### Finding the share of S replaced by Se that gives ZrS2 (CdI2 type) a chosen band gap

This section finds the share of S replaced by Se at which ZrS2 (CdI2 type) has a band gap of 1.142 eV, within 0.030 eV. The runs use DD-r2SCANH in the unnamed plane-wave code. Before these calculations, the structures were relaxed with HSE06+D3. The calculations cover only the settings 0, 16.7, 50, 83.3 and 100 %.

At 16.7 %, the first run gives 1.854 eV. This is too high. One run does not show which way to go. So a second run is made at 50 %. It gives 1.506 eV. By a linear estimate from the last two runs, the target lies at about 85 %. The next run is at 83.3 %, the closest setting. It gives 1.229 eV. A straight line through the last two runs reaches the target at about 94 %. The nearest setting available is 100 %. It gives 1.089 eV. Between 83.3 % and 100 % there is no further setting. The target of 1.142 eV falls between their results, but neither lies within the tolerance. So the search stops here. The closer one is 100 %, giving 1.089 eV. A linear estimate places the target at about 94 %.

The table below lists all runs in the order in which they were made.

<table>
<tr><th>share replaced (%)</th><th>band gap (eV)</th></tr>
<tr><td>16.7</td><td>1.854</td></tr>
<tr><td>50</td><td>1.506</td></tr>
<tr><td>83.3</td><td>1.229</td></tr>
<tr><td>100</td><td>1.089</td></tr>
</table>